**Locating the pressure at which MgSn5O6 (Pm) attains a given lattice parameter a**

The task is to find the pressure that brings the lattice parameter a of MgSn5O6 (Pm) to 5.4153 Å within 0.0200 Å. To this end, calculations were performed with PBE+D3(BJ) in GPAW 26.7.0. It should be noted that results can be obtained only at 0, 2.5, 5 and 7.5 GPa.

The initial run was made at 0 GPa and produced 5.7520 Å. Because pressure usually shortens the lattice parameters, a value that is too high indicates which side of the range to pursue. The run at 2.5 GPa was chosen on that basis and yields 5.6219 Å. A linear estimate from the last two results places the target at about 6.5 GPa. The run was made at 7.5 GPa, the closest setting available, and yielded 5.4198 Å. The search is therefore complete, having required three runs in total.

A summary of every run described above follows, listed in the order in which the runs were completed.

```
pressure (GPa)   a (Å)
0               5.7520
2.5             5.6219
7.5             5.4198
```